Target minimum direct gap for AlGa5N6 (Cm): a search over the strain along [010] under uniaxial stress

I looked for the strain along [010] under uniaxial stress at which the minimum direct gap of AlGa5N6 (Cm) reaches 2.043 eV, within 0.006 eV, by calculating it with PBE in VASP. Only -3.6, -2.4, -1.2 and 0 % can be used as settings.

At 0 %, the first calculation yields 2.055 eV.
First run: an extreme setting, and the value is too high. There is nothing further out in that direction, so the search moves the other way. −2.4 % gives 1.989 eV.
With the target between the values at −2.4 % and 0 %, I chose −1.2 %, which lies between these settings, and obtained 2.027 eV.
I could not find a setting within the tolerance. The target of 2.043 eV falls between the results for the adjacent settings −1.2 % and 0 %. The nearest result is that of 0 %, 2.055 eV. Linear interpolation between the two gives an estimate of about −0.5 % for the target.